The aim is to find the pressure at which YMgScO4 (Aem2) has a lattice parameter c of 11.4486 Å, to within 0.0200 Å. Calculations use PBE in the unnamed code. Runs are possible only at 0, 3, 6 and 12 GPa.

At 12 GPa, the first run gives 11.0213 Å.

The current result is too low. It is known that pressure usually shortens the lattice parameters. This points to 6 GPa, which gives 11.1927 Å.

From a straight line through the last two points, the target lies at about -3.0 GPa. The run at 0 GPa gives 11.4558 Å.

This lies within the tolerance. The search stops here, after three runs.

The full list of runs is given below, in run order.

| pressure (GPa) | c (Å) |
|---|---|
| 12 | 11.0213 |
| 6 | 11.1927 |
| 0 | 11.4558 |